### Search over biaxial strain in the (0001) plane for a prescribed density of Al3AsP2 (P3m1)

At which biaxial strain in the (0001) plane does the density of Al3AsP2 (P3m1) come to 2.858 g/cm³ within 0.005 g/cm³? This was determined from a series of r2SCAN calculations performed with GPAW 26.7.0. Runs are available at -2.4, -1.6, -0.8 and 0 % and at no other settings.

We began at −2.4 %, which yields 2.927 g/cm³. The value obtained so far is too high. Since stretching a crystal usually lowers its density, the next run was made at −1.6 %, which gives 2.892 g/cm³. The last two values, joined by a straight line, point to about −0.82 %. Since −0.8 % is the closest available setting, it was used next and gives 2.858 g/cm³. As this falls within the tolerance, the search stops, having taken three runs in total.